Among 10 crystals that contain iodine, we seek one whose band gap equals 1.385 eV within 0.060 eV. The band gap is computed with PBE+D3(BJ) in GPAW, for a single candidate per run.

The following table gives, for each candidate, the volume per atom as found in earlier calculations.

\begin{tabular}{lr}
\hline
candidate & volume per atom (Å³) \\
\hline
HfI2F2 (Cmmm) & 31.35 \\
TaMoAs2I2 (Cm) & 22.48 \\
Ru2I3Br3 (Amm2) & 28.70 \\
As4Se3SI4 (Pm) & 27.65 \\
Zn2PI (R3m) & 25.13 \\
Ta3SeI7 (P6\_3mc) & 30.12 \\
AgI (P6\_3mc) & 31.19 \\
PI3 (R-3) & 35.56 \\
HgPb2I6 (P3m1) & 39.70 \\
WPI (P-6m2) & 19.69 \\
\hline
\end{tabular}

The choice is guided by earlier results for crystals that contain iodine. In those, crystals with a larger volume per atom mostly show a larger band gap.

The first candidate is Zn2PI. Its band gap comes out as 0.862 eV. The value falls short of the target. A candidate with a larger volume per atom is Ta3SeI7 (30.12 Å³), and its result is 0.545 eV. Ta3SeI7 does not follow the rule of thumb: its result lies further from the target. This shows that the volume per atom is not all that matters. The search continues. We are below the target and go to a larger volume per atom: the calculation for PI3, with a volume per atom of 35.56 Å³, yields 1.933 eV. The last two results, on a straight line, point to a volume per atom of roughly 33.41 Å³. Among those left, HfI2F2 is closest (31.35 Å³). Result: 1.415 eV. That meets the target of 1.385 eV, so the search stops with this crystal.